At which biaxial strain in the (11-20) plane does the minimum direct gap of HgS (P3_221) reach 1.987 eV, within 0.008 eV? We answer this with rMS-RPBEl calculations in VASP 6.6.1. The crystal structures were relaxed with HSE06+D3 before these calculations. Only the settings -1.5, -0.75, 0, +0.75 and +1.5 % are available for runs.

At −0.75 %, the first calculation yields 1.942 eV. Too low, but a single point does not tell the direction. The second run, at 0 %, gives 1.982 eV. This falls within the tolerance. The search is complete after two runs.